At which pressure does the lattice parameter a of CaSe (rock salt) reach 5.8189 Å, within 0.0090 Å? Calculations with revPBE+D3(BJ) in CP2K answer this. Only the settings 0, 1.5, 3 and 6 GPa are available for the runs, so the answer has to be one of these.

The search begins with a run at 0 GPa, which gives 5.8680 Å. The value so far is too high. Since pressure usually shortens the lattice parameters, the next setting to try is 3 GPa, which gives 5.7678 Å. From a straight line through the two latest points, the target should be near 1.5 GPa. At 1.5 GPa, the nearest possible setting, we get 5.8152 Å. Since this value lies within the tolerance, no further run is needed.